# Tuning the volume per atom of Ir (fcc) by share of Ir replaced by Ru

The target is a volume per atom of 14.31 Å³ for Ir (fcc), with a tolerance of 0.03 Å³. The setting varied is share of Ir replaced by Ru, and each point is calculated with PBE in SIESTA. Runs are restricted to 0, 25, 50, 75 and 100 %, with no intermediate settings possible.

The first run, at 75 %, gives 14.03 Å³. This is too low, and one run does not show which way to go. A second run at 100 % gives 13.95 Å³.

The result moved away from the target. Reversing direction, the next run at 25 % returns 14.31 Å³. The tolerance is met, and the search concludes.

Below is a list of all runs, from first to last.

```
share replaced (%)  volume per atom (Å³)
75                                 14.03
100                                13.95
25                                 14.31
```